We wanted to find the isotropic strain at which the pressure of Hf (hcp) came to 4.6 GPa, within 0.4 GPa, and answered this with LDA calculations in the unnamed plane-wave code. Runs could be carried out only at -3, -2.5, -2, -1.5, -1, -0.5, +0.5, +1, +1.5, +2, +2.5 and +3 %, so the search was restricted to these settings.

We began at +0.5 % and obtained −1.8 GPa. At this stage the value was too low. It is known that compressing the lattice raises the pressure. The search therefore continued with −1 %, and the result was 3.8 GPa. That step moved in the right direction but fell short, so we went on to −2 % and obtained 8.1 GPa. With the target between the values at −2 % and −1 %, the next setting was −1.5 %, in between. It gave 5.9 GPa. No setting met the target. The results for −1.5 % and −1 %, two neighbouring settings, bracketed 4.6 GPa, but both lay outside the tolerance. The nearest was −1 % at 3.8 GPa, and linear interpolation between them put the target at roughly −1.19 %.